Setting the density of InAlSb2 (R3m) by share of Sb replaced by P

Which share of Sb replaced by P gives InAlSb2 (R3m) a density of 4.97 g/cm³? A deviation of up to 0.06 g/cm³ is accepted. The density is calculated with LDA in VASP. Runs are possible only at 0, 16.7, 50, 83.3 and 100 %.

We start at 100 % and get 3.78 g/cm³. The value from the first run is too low. That run used an extreme setting, so every remaining setting lies on one side. We try 83.3 % next and get 4.11 g/cm³. The linear estimate from the last two runs is about 40 %. We take 50 %, the nearest available, and obtain 4.63 g/cm³. Assuming a straight line through the last two runs, the target falls at about 28 %. The nearest setting, 16.7 %, gives 5.00 g/cm³. Close enough to the target of 4.97 g/cm³. The search ends after four runs.